I wanted the strain along [010] under uniaxial stress at which Rb2NiTe2 (Immm) has a transverse strain of 0.293 %, to within 0.050 %. To find it, I ran r2SCAN+rVV10 in the unnamed plane-wave code. Runs are possible at -2, -1, +1 and +2 % and at no other settings.

Starting at -2 %, I get 0.512 %. The result so far is too high. Since a crystal that is stretched in one direction usually shrinks across it, I moved to -1 %, which gives 0.262 %. That is within the tolerance, so the search ends here.